Target: a lattice parameter a of 3.0707 Å (tolerance 0.0020 Å) for TiNbCu3 (I4mm), to be reached by adjusting the pressure. Method PBEsol, code VASP 6.6.1. The available settings are 0, 1.5, 3 and 4.5 GPa, and runs at any other setting are not possible.

The search begins at 0 GPa, which gives 3.0745 Å. Because pressure usually shortens the lattice parameters, a value that is too high calls for a move toward 3 GPa. That run gives 3.0555 Å. Next is 1.5 GPa, between 0 GPa and 3 GPa, whose results enclose the target. It gives 3.0648 Å. No setting meets the tolerance. 0 GPa and 1.5 GPa are neighbours and bracket the target of 3.0707 Å, but neither result is close enough. The closest is 0 GPa, with 3.0745 Å. Linear interpolation between the two reaches 3.0707 Å at about 0.6 GPa.